Target: a minimum direct gap of 4.20 eV (tolerance 0.01 eV) for Y2SiGeO7 (Pm), adjusted through the biaxial strain in the (001) plane. Method: PBE, CP2K. Within this data set, the setting takes the values -2, -1, 0, +1 and +2 % only.

The initial calculation at 0 % yields 4.22 eV. This is above the target. A single run does not show which direction to take, so a second run was made at +1 %, giving 4.17 eV. The results at the neighbouring settings 0 % and +1 % enclose the target of 4.20 eV, and both miss it by more than the tolerance. The closest value, 4.22 eV, belongs to 0 %. Linear interpolation places the target near +0.4 %.